Here is the question. At which strain along [110] under uniaxial stress does the volume per atom of LaAlO3 (cubic perovskite) reach 11.20 Å³, within 0.02 Å³? We answer it with MACE-MPA-0 calculations in MACE. The catch is that runs exist for -3, -1.5, 0, +1.5 and +3 % and for nothing in between.

We start at +3 %. The result is 11.28 Å³. The value came out too high. What we know is that stretching a crystal usually gives it more volume. So 0 % is the sensible next step. It gives 11.10 Å³. A linear estimate from the last two points puts the target near +1.7 %. We run at +1.5 %, the closest available setting. That gives 11.19 Å³. That result falls inside the tolerance. The search ends here, with three runs in total.